Exercise: adjusting the strain along [111] under uniaxial stress to set the transverse strain of SiC (zinc blende)

Using Quantum ESPRESSO with PBE, we search for the strain along [111] under uniaxial stress at which the transverse strain of SiC (zinc blende) equals -0.113 % within 0.030 %. Calculations are possible at -3, -1.5, +1.5 and +3 %, but not at any setting in between.

The first run, at -1.5 %, gives 0.145 %. The current value is too high, and a crystal that is stretched in one direction usually shrinks across it. This points towards +1.5 %, where the result is -0.125 %. This result is close enough to the target, so no further runs are needed.